To identify which of 10 crystals of four elements has an elastic constant C11 of 115 GPa, within 4 GPa, candidates are calculated singly with LDA in SIESTA.

Previously calculated values of formation energy are as follows.

\begin{tabular}{lr}
\hline
candidate & formation energy (eV/atom) \\
\hline
Al2CuAsTe2 (I-4m2) & -0.306 \\
LiAlPtSn (F-43m) & -0.546 \\
Cd2HgSeS2 (P3m1) & -0.530 \\
ZnCdHgS3 (P3m1) & -0.694 \\
Mg4SiSnO8 (F-43m) & -2.924 \\
LiMgPtSn (F-43m) & -0.697 \\
Ga4TeSe2S (R3m) & -0.514 \\
Cs2CdPbI6 (Fm-3m) & -1.402 \\
Zr2BrN2Cl (R3m) & -2.293 \\
Ca2MgAsN (P4/mmm) & -1.328 \\
\hline
\end{tabular}

The choice of candidates follows a trend seen in earlier results for crystals of four elements, where a higher formation energy mostly goes with a lower elastic constant C11.

First, LiMgPtSn is calculated. Its elastic constant C11 is 135 GPa. This is above the target, so the next candidate has a higher formation energy: Al2CuAsTe2, with a formation energy of −0.306 eV/atom. It gives 116 GPa. The search ends here, since this crystal meets the target within the tolerance.